The task: find the biaxial strain in the (110) plane at which GaMoAs (I4mm) has a volume per atom of 14.892 Å³, within 0.040 Å³. We calculate with PET-OMAD-S in UPET 0.3.1. Here the calculation accepts only a few settings, namely -1.6, -0.8, 0, +0.8 and +1.6 %.

A first calculation at +1.6 % gives 15.325 Å³. The value so far is too high. Since stretching a crystal usually gives it more volume, we move to 0 %, which gives 14.918 Å³. We are now within the tolerance, so no further run is needed. The search takes two runs in total.